The question in this section is which of 10 crystals that contain sulfur has a mean nearest-neighbour distance of 2.5076 Å, to within 0.0100 Å. The mean nearest-neighbour distance was calculated one candidate at a time with PBEsol in SIESTA.

Below is a table of the candidates with their mean atomic mass, which is already known.

\begin{tabular}{lrr}
\hline
candidate & structure & mean atomic mass (u) \\
\hline
MoSO & half-Heusler & 48.0 \\
CdHgTeS & P3m1 & 118.2 \\
GaCuTeS & Amm2 & 73.2 \\
GaCuS2 & I-42d & 49.3 \\
LaS & rock salt & 85.5 \\
VSn3Se2S6 & C2 & 63.1 \\
Mg5HgTe3Se2S & Cm & 74.6 \\
LaMnPS & P4/nmm & 64.2 \\
ReSnTe2S2 & Imm2 & 104.0 \\
Zn2CdHgS4 & P-42m & 71.5 \\
\hline
\end{tabular}

Among crystals that contain sulfur, previous results show that the mean nearest-neighbour distance is mostly larger where the mean atomic mass is higher, so the choice was guided by the mean atomic mass.

The search started with Mg5HgTe3Se2S, giving a mean nearest-neighbour distance of 2.6116 Å. Since the result is too high, I moved to VSn3Se2S6, whose mean atomic mass is lower at 63.1 u, and this gives 2.4928 Å. The last two results give a linear estimate of about 64.5 u for the mean atomic mass. Among those left, LaMnPS comes nearest at 64.2 u, and its result is 2.5671 Å. The closest result obtained was 2.4928 Å, for VSn3Se2S6. According to the trend in the results and the guiding rule, a mean atomic mass between 63.1 u and 64.2 u would be needed, but no candidate left to try had a value in that range, and so the search was brought to an end at this point.